**Finding a crystal with a target mean nearest-neighbour distance among crystals that contain tungsten**

The task is to find which of 14 crystals that contain tungsten has a mean nearest-neighbour distance of 2.10 Å, within 0.04 Å. The mean nearest-neighbour distance is calculated for one candidate at a time with PET-OMat-S in UPET. For every candidate, the mean atomic mass is known beforehand and given below.

| candidate | structure | mean atomic mass (u) |
|---|---|---|
| W3MoSi8 | P2/m | 72.68 |
| CrW2MoO12 | Imm2 | 44.23 |
| NbW2 | CdI2 type | 153.53 |
| TaWO5 | Amm2 | 63.54 |
| Li2Cu2WS4 | I-42m | 50.34 |
| Ru3W | Pmmm | 121.76 |
| ZrVW | Imma | 108.67 |
| Fe4W | I4/m | 81.44 |
| TiNb5CrWC4 | Pm | 66.36 |
| V4WCN4 | P3m1 | 45.56 |
| W2Mo | C2/m | 154.54 |
| TaW7 | C2/m | 183.48 |
| Ta4WC5 | R-3m | 96.77 |
| W3MoO12 | Pmm2 | 52.47 |

Earlier results for crystals that contain tungsten show that those with a higher mean atomic mass mostly have a larger mean nearest-neighbour distance. This guides which candidate to try next.

1. Our first calculation, for NbW2, gives a mean nearest-neighbour distance of 2.79 Å.
2. Too high, so we choose a lower mean atomic mass. The next candidate is TaWO5 (63.54 u), which gives 1.94 Å.
3. From a straight line through the last two points, the target should lie near a mean atomic mass of 80.48 u. Among the remaining candidates, Fe4W (81.44 u) is closest, and it yields 2.45 Å.
4. A linear estimate based on the last two results points to a mean atomic mass of about 69.16 u. The nearest candidate still available is TiNb5CrWC4, with 66.36 u. It gives 2.13 Å.

Its result is within the tolerance, so the search stops here with this crystal as the answer.